# Finding the pressure that sets the volume per atom of SrHfO3 (R3m)

This search determines the pressure that brings the volume per atom of SrHfO3 (R3m) to 13.5 Å³ (tolerance 0.1 Å³). Each run is a PBEsol calculation in Quantum ESPRESSO 7.5. Runs are available only at 0, 5, 10 and 20 GPa.

The first run, at 0 GPa, gives 13.9 Å³. The current value is too high, and pressure lowers the volume per atom. This points to 5 GPa as the next setting. It gives 13.5 Å³. This meets the target of 13.5 Å³ within the allowed deviation. No further runs are needed.